Target: an electron affinity of 3.881 eV, within 0.030 eV. Candidates: 10 films with (11-20) faces that contain arsenic. Method: HSEsol in VASP 6.6.1, one candidate per run. The crystal structures were relaxed beforehand with PBEsol. Earlier calculations give the band gap of each candidate:

```json
[
  {"candidate": "GaIn2As3(11-20)", "crystal structure": "P3m1", "film": "8.4 Å", "band gap (eV)": 1.596},
  {"candidate": "Al2InAsP2(11-20)", "crystal structure": "P3m1", "film": "8.0 Å", "band gap (eV)": 1.919},
  {"candidate": "AlIn2Sb2As(11-20)", "crystal structure": "P3m1", "film": "8.9 Å", "band gap (eV)": 1.458},
  {"candidate": "AlGaInAs3(11-20)", "crystal structure": "P3m1", "film": "8.2 Å", "band gap (eV)": 1.681},
  {"candidate": "Ga4InSbAs4(11-20)", "crystal structure": "R3m", "film": "6.2 Å", "band gap (eV)": 0.703},
  {"candidate": "Al5As2P3(11-20)", "crystal structure": "R3m", "film": "3.9 Å", "band gap (eV)": 2.789},
  {"candidate": "Al2AsP(11-20)", "crystal structure": "R3m", "film": "3.9 Å", "band gap (eV)": 2.811},
  {"candidate": "AlBSbAs(11-20)", "crystal structure": "R3m", "film": "3.8 Å", "band gap (eV)": 1.939},
  {"candidate": "Ga2In2SbAsN2(11-20)", "crystal structure": "–", "film": "7 Å, Sb at the surface", "band gap (eV)": 0.437},
  {"candidate": "Ga3SbAs2(11-20)", "crystal structure": "P3m1", "film": "8.2 Å", "band gap (eV)": 1.387}
]
```

Earlier results for films with (11-20) faces that contain arsenic show that those with a larger band gap mostly have a smaller electron affinity. This guides the choice of candidates. First, Al5As2P3(11-20) is calculated. Result: 3.587 eV. The value is too low. The candidate AlBSbAs(11-20) has a smaller band gap, 1.939 eV, and its result is 3.823 eV. A straight line through the last two results puts the target at a band gap of about 1.730 eV. Of the remaining candidates, AlGaInAs3(11-20) comes nearest (1.681 eV) and gives 3.888 eV. This crystal is the one sought, and the search stops after three runs.